Candidates for a target minimum direct gap among crystals that contain indium

This section searches 12 crystals that contain indium for one with a minimum direct gap of 0.66 eV to within 0.08 eV, calculating the minimum direct gap of each candidate in turn with LDA in Quantum ESPRESSO.

The mean atomic mass of each candidate is already known:

```
candidate   structure  mean atomic mass (u)
Ga2InP3         I-4m2                    58
In3BN4           P3m1                    51
In2Si2O7         C2/m                    36
In3BP4          P-43m                    60
In2SeS          P-6m2                    85
ScIn3O6            R3                    49
ScGaInN3         C2/m                    45
InAlN2          P-6m2                    42
Al2InN3        Cmc2_1                    35
AlGa2In3N6       P31m                    50
Al2InSb3        I-4m2                    89
GaIn4P5            Cm                    68
```

Earlier results for crystals that contain indium show that those with a higher mean atomic mass mostly have a smaller minimum direct gap. This guides the choice of candidates.

The search begins with In3BN4, for which the calculated minimum direct gap is 0.27 eV. The value is below the target. The next candidate, InAlN2, has a lower mean atomic mass (42 u) and gives 1.56 eV. By a linear estimate, the target corresponds to a mean atomic mass of roughly 48 u. Of those left, ScIn3O6, at 49 u, is the closest and yields 2.37 eV. Contrary to the rule, ScIn3O6 lies further from the target than the previous candidate, so the mean atomic mass does not determine the result alone. Since the result exceeds the target, the search turns to AlGa2In3N6, whose mean atomic mass is higher, at 50 u. Its result is 0.69 eV. With a deviation from 0.66 eV inside the tolerance, this crystal is the one sought.